To find a volume per atom of 24.16 Å³, within 0.70 Å³, among 11 crystals of space group Pmm2, we calculate the volume per atom of single candidates in turn, with WC in SIESTA.

Each candidate's mean atomic mass is already available. The table below collects these values.

| candidate | mean atomic mass (u) |
|---|---|
| ZrHf2SiO8 | 50.4 |
| HgPbTeSe | 153.6 |
| TiNbV2Si4 | 44.4 |
| Zn4TeSe2S | 72.4 |
| HfTi3Si2Ge2 | 65.4 |
| AlBiO3 | 56.8 |
| ZrHf2VO8 | 52.3 |
| GaInSbP | 84.3 |
| SnPb3Se4 | 132.0 |
| ReMoO6 | 47.3 |
| CrW2MoO12 | 44.2 |

Earlier results for crystals of space group Pmm2 show that those with a higher mean atomic mass mostly have a larger volume per atom. We use this to guide the choice.

1. The search opens with HfTi3Si2Ge2. Its volume per atom is 15.82 Å³.
2. This is too low, so we turn to a crystal with a higher mean atomic mass: GaInSbP, whose mean atomic mass is 84.3 u. It gives 27.41 Å³.
3. A straight line through the last two results puts the target at a mean atomic mass of about 79.0 u. Among the crystals left, Zn4TeSe2S comes nearest, with 72.4 u, and it gives 23.38 Å³.

After three runs, the search ends without a match. Taken together, the results so far and the rule that guided the search place the wanted crystal at a mean atomic mass between 72.4 u and 84.3 u, yet none of the untried candidates falls in that range. The closest result was that of Zn4TeSe2S, at 23.38 Å³.